Which share of Al replaced by Ga gives Al3InO6 (R3) a volume per atom of 10.1 Å³, within 0.1 Å³? To find out, we calculate the volume per atom with PBE in Quantum ESPRESSO 7.5 at several settings. The choice is restricted to 0, 33.3, 66.7 and 100 %, since these are the only settings at which a run can be made.

The search opens with a run at 100 %, which gives 10.8 Å³.

An extreme setting was used first, and it produced a value above what we want. The search can only go one way from there. The next run, with 33.3 %, gives 10.1 Å³. This meets the tolerance, and no further runs are needed.